Runs with PET-OMAD-S in UPET 0.3.1 are used to find the share of Cu replaced by Ag at which Mg3Cu5 (C222) reaches a lattice parameter c of 5.67 Å. A deviation of up to 0.02 Å is accepted. Calculations are available only at 0, 40, 60, 80 and 100 %.

The search starts at 60 %. The result is 5.54 Å. The value so far is below the target. The direction of change is not yet known. A second run at 40 % gives 5.50 Å. The last step went the wrong way. The next run is at 80 %, on the other side. It gives 5.62 Å. The straight line through the last two points gives 97 %. The nearest possible setting is 100 %. There the value is 5.70 Å. The target is 5.67 Å. It lies between the results of 80 % and 100 %, which are next to each other. Neither is close enough. The best available setting is 100 %, giving 5.70 Å. Interpolating between the two gives about 92 %.